### Searching crystals that contain silicon for a wanted density

The search runs over 11 crystals that contain silicon. The target density is 7.880 g/cm³, within 0.200 g/cm³. One candidate at a time gets an optB88-vdW calculation in CP2K.

For each candidate, the mean atomic mass is already known. Here it is:

| candidate | mean atomic mass (u) |
|---|---|
| Hf2Ni3Si4 (Cmce) | 72 |
| ZrTiWSi6 (P2) | 55 |
| Si3Ge (P2/m) | 39 |
| PdSi (Pnma) | 67 |
| WMoSi3Ge (Cm) | 73 |
| MoSiC2 (R3m) | 37 |
| CaSi (Cmcm) | 34 |
| SrSiN2 (P4/nmm) | 36 |
| SiS2 (CdI2 type) | 31 |
| ZnSiN2 (P3m1) | 30 |
| LuNi2Si2 (I4/mmm) | 70 |

Earlier results give us a hint for crystals that contain silicon. Those with a higher mean atomic mass mostly have a higher density as well. We let this guide the choice.

We start with WMoSi3Ge. The result is 8.421 g/cm³.

The value is above the target. Next comes a crystal with a lower mean atomic mass: LuNi2Si2, at 70 u. Its result is 7.949 g/cm³.

This is close enough to 7.880 g/cm³. So this crystal is the one we wanted.